We look for a work function of 5.250 eV, within 0.080 eV, among 14 films with (100) faces, calculating one candidate at a time with PBEsol in Quantum ESPRESSO 7.5. The table below lists the mean nearest-neighbour distance of every candidate, taken from earlier calculations.

```
candidate       crystal structure                     film  mean nearest-neighbour distance (Å)
SnPb(100)                    Pmma                    4.7 Å                               3.1966
CaMnSn(100)                P4/nmm                    8.9 Å                               2.7663
V2Al5(100)                 P4/mbm                    9.0 Å                               2.6156
BaNbMnAs2(100)              I-4m2                    8.0 Å                               2.6515
NbW3Mo(100)                     –  13 Å, Nb at the surface                               2.6641
VRuO4(100)                   Cmmm                    9.8 Å                               1.8784
YNiSi3(100)                  Cmmm                    5.8 Å                               2.3993
Y3Au2(100)                      –   8 Å, Au at the surface                               2.9040
Ca3Hg2(100)                P4/mbm                   12.6 Å                               3.1219
WMo3N2(100)                  Imm2                    8.4 Å                               2.0604
Ti3MnB2C2(100)                  –   9 Å, Mn at the surface                               1.9633
MnCoB2(100)                Pmn2_1                    4.5 Å                               1.9384
VPt3(100)                  I4/mmm                    7.7 Å                               2.6004
K2Au3(100)                      –   7 Å, Au at the surface                               2.9389
```

We can use a trend from earlier results: in films with (100) faces, a larger mean nearest-neighbour distance usually comes with a smaller work function.

We start with K2Au3(100). Its work function comes out as 3.219 eV. The result is below the target, so we move to a smaller mean nearest-neighbour distance. The crystal MnCoB2(100), at 1.9384 Å, gives 5.117 eV. That is too low, so the next crystal should have a smaller mean nearest-neighbour distance: VRuO4(100), with 1.8784 Å. It gives 5.265 eV. VRuO4(100) gives 5.265 eV, close enough to 5.250 eV, so the search ends here after three runs.